For GaN (wurtzite), the biaxial strain in the (0001) plane was varied to bring the mean nearest-neighbour distance to 1.9747 Å, within 0.0003 Å. Each run was a SevenNet-l3i5 calculation in SevenNet 0.13.0. The only settings at which runs could be carried out were 0, +1, +2 and +3 %.

I started at 0 %, which gave 1.9659 Å. At this point the value was too low. From physics, stretching a crystal usually moves its atoms apart. Following this, +2 % was run next and gave 1.9752 Å. Since the target fell between the values at 0 % and +2 %, I chose +1 %, which lies between them. This gave 1.9745 Å. This met the target of 1.9747 Å within the tolerance, so the search was complete. From an interpolation between the runs, exactly 1.9747 Å would be reached at about +1.29 %.